Goal: a transverse speed of sound of 2.882 km/s for SiGe5N8 (R-3m), within 0.020 km/s, by varying the share of Ge replaced by Hf. All runs use SevenNet-l3i5 in SevenNet. Calculations can be run at 40, 60, 80 and 100 % and at no other settings.

Run 1 at 100 %: 2.605 km/s.

Result of the first run, at the edge of the range: too low. The search therefore moves to the only side left and runs 80 %, obtaining 2.787 km/s.

Continuing in the same direction to 60 % gives 2.879 km/s.

The result lies within the tolerance of the target, and the search stops after three runs.

Each run from this workflow appears below, in the sequence in which it was made.

```
share replaced (%)	transverse speed of sound (km/s)
100	2.605
80	2.787
60	2.879
```